This entry determines the share of Zr replaced by Al at which ZrRu (CsCl type) attains a volume per atom of 16.707 Å³, within a tolerance of 0.200 Å³. The calculations use PBEsol and were run in GPAW. The available settings are restricted to 0, 33.3, 66.7 and 100 %, and no intermediate values can be computed.

The search begins at 100 %, where the value obtained is 13.232 Å³. The first run used a setting at one end of the available range, and its result was too low. Only settings on one side therefore remain, and the next run uses 66.7 %, which gives 14.465 Å³. A linear estimate from the last two results places the target near 6 %. The run is therefore made at 0 %, the closest setting available, and yields 16.834 Å³. The deviation from the target is within the tolerance, and the search ends here.